On the biaxial strain in the (001) plane required for a given Drude plasma energy in Ag (fcc)

The question addressed here is what biaxial strain in the (001) plane gives Ag (fcc) a Drude plasma energy of 9.279 eV, allowing a deviation of 0.004 eV. It is answered by calculations with PBE+D3(BJ) in VASP. The available settings are limited to -3, -2, -1 and 0 %.

The first run, at -2 %, gives 9.242 eV.

The result lies too low, and one run alone does not indicate the direction of change. A second calculation at 0 % yields 9.191 eV.

A straight line through the last two runs reaches the target at about -3.5 %. The nearest available setting, -3 %, gives 9.279 eV.

As this lies within the tolerance around the target value, 9.279 eV, the search stops here after three runs.

All of the runs discussed so far are collected in the table below, in chronological order.

| strain (%) | Drude plasma energy (eV) |
|---|---|
| -2 | 9.242 |
| 0 | 9.191 |
| -3 | 9.279 |